## Finding a crystal with a set mean nearest-neighbour distance among crystals that contain sodium

I search 14 crystals that contain sodium for a mean nearest-neighbour distance of 2.6757 Å ± 0.0400 Å, calculating one candidate after another with r2SCAN+rVV10 in VASP. The table shows the mean atomic mass, which is known for all candidates.

| candidate | mean atomic mass (u) |
|---|---|
| Na2CdPb (F-43m) | 91.40 |
| NaMgAs (P4/nmm) | 40.74 |
| Na4Se5S (Cm) | 51.89 |
| KNaTa2O6 (Amm2) | 52.00 |
| Na3Sb (P6_3/mmc) | 47.68 |
| NaN3 (R-3m) | 16.25 |
| NaCuCl2 (R-3m) | 39.36 |
| NaCuI2 (R-3m) | 85.08 |
| Na2PdI6 (I4/mmm) | 101.53 |
| NaScSn2O6 (P4/mmm) | 40.14 |
| NaTlS2 (R-3m) | 72.87 |
| NaBiS2 (R-3m) | 74.02 |
| Na2Se3 (Cmc2_1) | 56.58 |
| NaTlGeF6 (F-43m) | 46.00 |

For crystals that contain sodium, earlier results show mean atomic mass and mean nearest-neighbour distance mostly rising together: a higher mean atomic mass usually means a larger mean nearest-neighbour distance. I pick candidates accordingly.

First, Na2PdI6: 2.9513 Å. That is too high, so I turn to a crystal with a lower mean atomic mass: NaCuI2, at 85.08 u. It gives 2.9545 Å. NaCuI2 moved the result further from the target, so the mean atomic mass alone is not a reliable guide. Since we are above the target, we choose a crystal with a lower mean atomic mass. NaBiS2, at 74.02 u, gives 2.8453 Å. Fitting a straight line to the last two results gives a mean atomic mass of about 56.84 u. The nearest candidate left is Na2Se3, at 56.58 u, which gives 2.6550 Å. The result is close enough to 2.6757 Å. I take this crystal as the answer.